Target minimum direct gap: a search through crystals that contain cadmium

The question is which of 12 crystals that contain cadmium has a minimum direct gap of 2.95 eV, within 0.20 eV. The minimum direct gap is calculated with PBE0@PBE in GPAW, one candidate at a time. The geometries come from a prior relaxation with PBEsol.

Known mean atomic masses of the candidates:

```json
[
  {"candidate": "MgCdSn2O6 (R3)", "mean atomic mass (u)": 47.01},
  {"candidate": "CdHg2Te3 (C2)", "mean atomic mass (u)": 149.40},
  {"candidate": "ZnCdHgS3 (P3m1)", "mean atomic mass (u)": 79.09},
  {"candidate": "Mg2Cd4Te3S3 (P3m1)", "mean atomic mass (u)": 81.44},
  {"candidate": "Zn3CdTe4 (Cm)", "mean atomic mass (u)": 102.37},
  {"candidate": "MgHf2CdO6 (R3)", "mean atomic mass (u)": 58.97},
  {"candidate": "CdAl2O4 (spinel)", "mean atomic mass (u)": 32.91},
  {"candidate": "K2CdCl2F2 (I4/mmm)", "mean atomic mass (u)": 42.79},
  {"candidate": "MgZnCd2Te4 (P222_1)", "mean atomic mass (u)": 103.11},
  {"candidate": "Mg2CdO3 (I4/mmm)", "mean atomic mass (u)": 34.84},
  {"candidate": "ZnCd3S4 (P3m1)", "mean atomic mass (u)": 66.36},
  {"candidate": "MgZn4CdTe6 (C2)", "mean atomic mass (u)": 96.99}
]
```

Guide for the search: earlier results for crystals that contain cadmium. In these, the minimum direct gap is mostly smaller where the mean atomic mass is higher.

Run 1: MgHf2CdO6. Result: 6.14 eV. Since the value is too high, MgZnCd2Te4 follows. Its mean atomic mass of 103.11 u is higher. The calculation gives 2.74 eV. By a straight line through the last two points, the target needs a mean atomic mass of about 100.38 u. Of the remaining crystals, Zn3CdTe4 is closest with 102.37 u. It yields 2.57 eV. The result for Zn3CdTe4 moved away from the target. This goes against the rule of thumb. The mean atomic mass is not all that counts. Since the value is too low, Mg2Cd4Te3S3 follows. Its mean atomic mass of 81.44 u is lower. The calculation gives 1.76 eV. The step to Mg2Cd4Te3S3 went the wrong way. The mean atomic mass is therefore not the only factor. Since the value is too low, ZnCd3S4 follows. Its mean atomic mass of 66.36 u is lower. The calculation gives 3.01 eV. The condition is fulfilled by this crystal. No further candidates are examined.